Our task is to find the strain along [010] under uniaxial stress at which GeSnO4 (Cmmm) has a density of 6.57 g/cm³, within 0.01 g/cm³. We shall do this by running rigid-ion Morse calculations in LAMMPS. Only the following settings are available for the runs: -1.5, -0.75, 0, +0.75 and +1.5 %.

The first run, at 0 %, gives 6.64 g/cm³. At the moment the value is too high. It helps to recall that stretching a crystal usually lowers its density. Following this, we choose +1.5 %, and the result is 6.57 g/cm³. That is close enough to the target of 6.57 g/cm³, and we can stop.